Share of W replaced by Mo as a handle on the lattice parameter a of WO3 (P6/mmm)

What we want is the share of W replaced by Mo at which WO3 (P6/mmm) has a lattice parameter a of 7.404 Å, give or take 0.001 Å. To find it, we run r2SCAN calculations in VASP. Here the choice is fixed in advance: a run is possible at 0, 33.3, 66.7 and 100 % and at no other setting.

Starting with 66.7 %, the result is 7.388 Å. Too low, then. With a single point there's no telling which direction helps, so we try 100 % and get 7.383 Å.

Going that way made it worse, so we switch to 0 %, on the other side, and get 7.404 Å. Close enough to 7.404 Å, and the search ends after three runs.